I look for the biaxial strain in the (0001) plane that gives ScFeBi2O6 (R3) an effective hole mass of 3.13 mₑ, within 0.01 mₑ. Method: PBEsol, run in VASP. Runs are possible at 0, +1, +2 and +3 % only.

I begin with 0 % and get 3.11 mₑ.
I started at one end of the available settings and the value was too low. Every remaining setting lies on one side. With +1 % the value is 3.16 mₑ.
The results for 0 % and +1 % lie on either side of 3.13 mₑ, and these two settings are neighbours. Both are outside the tolerance, so the search stops here. 0 % comes closest, with 3.11 mₑ. A linear estimate gives +0.4 % for the target.